**Selection from crystals of space group P4/mmm by degree of spin polarisation near the Fermi level**

Which of 8 crystals of space group P4/mmm has a degree of spin polarisation near the Fermi level of 66.7 %, within 3.0 %? Candidates are calculated one after another with r2SCAN in the unnamed plane-wave code. The calculations were based on structures previously relaxed with PBE. For each candidate, the known mean atomic mass is given in the following table.

| candidate | mean atomic mass (u) |
|---|---|
| Mn6GaAuC2 | 62.0 |
| AlGaFe2 | 52.1 |
| Sr2ZrVO6 | 41.3 |
| Sr2ZrRuO6 | 46.4 |
| RbYV2O6 | 37.2 |
| Mn6InAuC2 | 66.5 |
| FeCoPd2 | 81.9 |
| RbYCr2O6 | 37.4 |

Among crystals of space group P4/mmm, a higher mean atomic mass has mostly been found together with a lower degree of spin polarisation near the Fermi level in earlier calculations, and the search is guided accordingly.

The first candidate is Mn6GaAuC2, with a degree of spin polarisation near the Fermi level of 22.9 %. This is too low, so a crystal with a lower mean atomic mass is taken next: Sr2ZrVO6, with 41.3 u. It gives 100.0 %. From a straight line through the two latest results, a mean atomic mass of about 50.2 u is expected. Of the remaining crystals, AlGaFe2 (52.1 u) is nearest, giving 67.7 %. The search among the crystals ends here, since this one fulfils the condition.